# Search over biaxial strain in the (0001) plane for a wanted density of Sc2GaN3 (P-3m1)

It was to be found at which biaxial strain in the (0001) plane the density of Sc2GaN3 (P-3m1) comes to 4.985 g/cm³, within 0.010 g/cm³. For this, calculations were run with LAK in VASP. The answer has to be looked for among -1.2, 0, +1.2 and +2.4 %, since runs are possible at these settings only.

A value of 5.077 g/cm³ was obtained from the first run, at 0 %. So far the value is too high. The next setting, +2.4 %, was picked on the side indicated by the fact that stretching a crystal usually lowers its density, and it gave 4.895 g/cm³.

The last two runs, joined by a straight line, reach the target at about +1.2 %. The run at +1.2 %, the nearest available setting, gave 4.983 g/cm³. The target of 4.985 g/cm³ is met within the tolerance, so no further runs were needed.